Search for a specified formation energy in crystals of space group P2

Which of 11 crystals of space group P2 has a formation energy of -0.50 eV/atom, within 0.07 eV/atom? We answer this by calculating the formation energy of one candidate after another with PBE in VASP 6.6.1. Earlier calculations give the mean nearest-neighbour distance for every candidate, as listed in the following table.

```
candidate	mean nearest-neighbour distance (Å)
ZrHfGe2Se8	2.475
MgCdW2O8	1.911
HfTiSi2O8	1.827
HfTi3Si6Ge2	2.596
SiGe2SnO8	1.853
SiGePbO6	1.720
WSiGeS6	2.182
AlGaCdS4	2.327
TiSiCO6	1.514
Zr2TiMoSi8	2.564
CrCo2WO8	1.882
```

For crystals of space group P2, earlier results indicate that the formation energy is mostly higher where the mean nearest-neighbour distance is larger. This trend guides the search. The calculation begins with AlGaCdS4 and yields -0.83 eV/atom. To raise the result, we select ZrHfGe2Se8, with a larger mean nearest-neighbour distance of 2.475 Å. Its value is -0.61 eV/atom. A straight line through the last two results puts the target at a mean nearest-neighbour distance of about 2.549 Å. Of the remaining candidates, Zr2TiMoSi8 comes nearest (2.564 Å), and it gives -0.51 eV/atom. The search is thus complete after three runs, with this crystal as the result.